## Which of the crystals of two elements has the wanted band gap?

Our goal is a band gap of 7.157 eV, within 0.200 eV, among 8 crystals of two elements. We compute the band gap of one candidate after another with PBE0 in VASP 6.6.1. Before these calculations, we relax the crystal structures with LDA. Below we list the mean atomic mass of the candidates, known beforehand.

| candidate | structure | mean atomic mass (u) |
|---|---|---|
| BN | wurtzite | 12.41 |
| AlN | wurtzite | 20.49 |
| Nb2O5 | Pbam | 37.97 |
| Si11C | R3 | 26.75 |
| CdTe | zinc blende | 120.00 |
| Si2Sn | P3m1 | 58.29 |
| ZnTe | zinc blende | 96.49 |
| Ta2O5 | Pbam | 63.13 |

Earlier results for crystals of two elements show that those with a higher mean atomic mass mostly have a smaller band gap. We use this to guide the choice.

1. Our first choice, Si2Sn, yields 1.101 eV.
2. Too low. A lower mean atomic mass should help, so we try BN (12.41 u) and get 7.263 eV.

This is the crystal we are looking for, so the search stops here.